Which biaxial strain in the (0001) plane gives WMoTe2S2 (P-6m2) a maximum zone-centre phonon frequency without LO shift of 402.1 cm⁻¹, within 1.0 cm⁻¹? Runs with rVV10 in the unnamed plane-wave code settle the question. Calculations are available only at the following settings: -1.6, -0.8, 0, +0.8 and +1.6 %.

A first run is made at 0 %. It gives 407.0 cm⁻¹. The result lies above the target, and one run cannot show which way to move. The run at -1.6 % gives 417.2 cm⁻¹. Drawing a straight line through the last two results puts the target near +0.77 %. At +0.8 %, the nearest setting, the value is 401.6 cm⁻¹. The result meets the target of 402.1 cm⁻¹ within the tolerance, so no further run is needed. The search took three runs.

The following table gives every run in order of execution.

```
strain (%),"max. phonon at Γ, no LO shift (cm⁻¹)"
0,407.0
-1.6,417.2
0.8,401.6
```